It was to be found at which pressure the Fermi velocity of Al2CoCu (P4/mmm) comes to 5.438 ×10⁵ m/s, within 0.020 ×10⁵ m/s. For this, calculations were run with WC in FLEUR. Before these calculations, the structures were relaxed with PBE. The settings at which runs are possible are limited to 0, 2, 4 and 8 GPa.

A value of 5.544 ×10⁵ m/s was obtained from the first run, at 0 GPa. Since the first run already used an extreme setting and its value came out too high, the search could only continue in one direction. The next run was made at 4 GPa, which gave 5.348 ×10⁵ m/s. By a linear estimate through the last two runs, about 2.2 GPa would be needed. At 2 GPa, the nearest setting available, 5.447 ×10⁵ m/s was obtained. The tolerance is met by this value, so the search was concluded.